Finding the biaxial strain in the (11-20) plane that gives Mg5HgSe2S4 (P3m1) the wanted minimum direct gap

Our goal here: a minimum direct gap of 2.22 eV for Mg5HgSe2S4 (P3m1), within 0.01 eV, by choosing the right biaxial strain in the (11-20) plane. All runs are done with MGGAC in VASP. We did not relax the structures with the same method. They had already been relaxed with HSE06. You can pick from -4.5, -3, -1.5 and 0 %, and no other settings are possible for the runs.

Our starting point is 0 %, with a result of 2.27 eV. The first run used the setting at one end of the range, and its result was already too high. That leaves only the settings on one side, so the next run uses −3 %, which gives 2.19 eV. The linear estimate from the last two runs is about −1.9 %. At −1.5 %, the nearest available setting, we get 2.24 eV. Between −3 % and −1.5 % there is no further setting to try, and neither of them lands within the tolerance of the target. Of the two, −1.5 % comes closest with 2.24 eV. If we draw a straight line between the results, 2.22 eV is reached at about −2.1 %.